Search over 8 crystals that contain selenium. Target band gap: 1.738 eV within 0.080 eV. Each candidate is a separate r2SCAN0 calculation in VASP. Relaxation of the structures preceded these runs and used PBEsol.

Already available for all candidates: the mean atomic mass.

| candidate | mean atomic mass (u) |
|---|---|
| MgSeO4 (Cmcm) | 28 |
| VTl3SeS3 (R3m) | 105 |
| Zn3CdSe4 (P-43m) | 78 |
| Sc2GeTe2Se2 (P1) | 82 |
| Pb4TeSeS2 (Cmmm) | 137 |
| CdHgTeSe (R3m) | 130 |
| MgTiSe3 (R-3) | 62 |
| WSe3 (P2_1/c) | 105 |

Earlier results for crystals that contain selenium show a trend. Those with a higher mean atomic mass mostly have a smaller band gap. This guides the choice of the next candidate. Candidate 1 is WSe3. The calculated band gap is 0.000 eV. The value is too low, so the search moves to a lower mean atomic mass. Zn3CdSe4 has 78 u, and its result is 3.173 eV. A straight line through the last two results puts the target at a mean atomic mass of about 90 u. Sc2GeTe2Se2 (P1) comes nearest among those left, at 82 u. It gives 1.214 eV. Search closed with no hit. Lower bound on mean atomic mass: 78 u. Upper bound: 82 u. Both come from the results so far and the rule behind the search. The untried candidates all lie outside these bounds. Nearest result: Sc2GeTe2Se2 (P1), 1.214 eV.